### The share of Al replaced by In that gives Al3BSb2As2 (Amm2) a chosen density

The target is a density of 4.9 g/cm³ for Al3BSb2As2 (Amm2), with a tolerance of 0.1 g/cm³. The setting varied is the share of Al replaced by In. Each run uses PBEsol in VASP 6.6.1. Only the settings 0, 33.3, 66.7 and 100 % were available for the runs.

Run one is at 66.7 %, with a result of 5.4 g/cm³. The value exceeds the target. A second run at 100 % is needed to find the direction. It yields 5.8 g/cm³.

Fitting a straight line to the last two runs points to about 25 %. We take 33.3 % as the nearest option. The result is 4.9 g/cm³. This value meets the target of 4.9 g/cm³ within the tolerance. The search is complete.